### Selecting from crystals that contain oxygen by volume per atom

Which of the 12 crystals that contain oxygen reaches a volume per atom of 10.209 Å³, within 0.200 Å³? To answer this, CHGNet 0.3.0 calculations in the chgnet package are run for one candidate at a time.

Known in advance, the mean atomic mass of the candidates is shown below.

| candidate | structure | mean atomic mass (u) |
|---|---|---|
| ScAlGaInO6 | R3 | 35.25 |
| LuPb2SbO6 | P4/mmm | 80.71 |
| LiNdSO | P4/nmm | 49.81 |
| LuBiO4 | I4_1/a | 74.66 |
| ZnGeO3 | R-3 | 37.20 |
| NbW2O8 | Cmmm | 53.51 |
| Zr2HfSnO8 | Amm2 | 50.64 |
| ZrWO5 | Pm | 50.72 |
| CaCdCo4O8 | F-43m | 36.87 |
| TaVO5 | Cmmm | 44.56 |
| InCuO2 | R-3m | 52.59 |
| Zr3HfO8 | Pmm2 | 48.35 |

Among crystals that contain oxygen, a higher mean atomic mass has mostly gone with a larger volume per atom in earlier results. The choice of candidates follows this trend. For LuPb2SbO6, the first candidate, the volume per atom comes out as 14.627 Å³. Too high. Next comes NbW2O8, whose mean atomic mass is lower, at 53.51 u, and its result is 12.238 Å³. The value lies above the target, so the search turns to a lower mean atomic mass and takes ZnGeO3, at 37.20 u. This gives 10.343 Å³. That value lies close enough to 10.209 Å³, and this crystal ends the search after three runs.